### Protocol: selecting one of the crystals that contain oxygen by its formation energy

I want to find, among 9 crystals that contain oxygen, one with a formation energy of -1.55 eV/atom, within 0.03 eV/atom. I compute the candidates one after another with r2SCAN+D4 in the unnamed code. Known beforehand is the mean atomic mass of each candidate, as listed here:

```json
[
  {"candidate": "Li2O2", "structure": "P6_3/mmc", "mean atomic mass (u)": 11.5},
  {"candidate": "PbZrO3", "structure": "Pm-3m", "mean atomic mass (u)": 69.3},
  {"candidate": "CaO", "structure": "CsCl type", "mean atomic mass (u)": 28.0},
  {"candidate": "V2O5", "structure": "Pmmn", "mean atomic mass (u)": 26.0},
  {"candidate": "V2O5", "structure": "P2_1/m", "mean atomic mass (u)": 26.0},
  {"candidate": "Na2CrO4", "structure": "Cmcm", "mean atomic mass (u)": 23.1},
  {"candidate": "V2O5", "structure": "C2/m", "mean atomic mass (u)": 26.0},
  {"candidate": "Nb2O5", "structure": "C2/c", "mean atomic mass (u)": 38.0},
  {"candidate": "Na2MoO4", "structure": "spinel", "mean atomic mass (u)": 29.4}
]
```

Guide for the search: among crystals that contain oxygen, earlier results show that a higher mean atomic mass mostly comes with a lower formation energy.

For the first candidate, Nb2O5, the result is -2.94 eV/atom. Too low. The next candidate has a lower mean atomic mass: Na2CrO4 (23.1 u). The result is -2.09 eV/atom. I estimate with a straight line through the last two results that the target lies at a mean atomic mass of about 13.6 u. The nearest remaining candidate, Li2O2 (11.5 u), gives -1.56 eV/atom. With this crystal the target is met, and I end the search after three runs.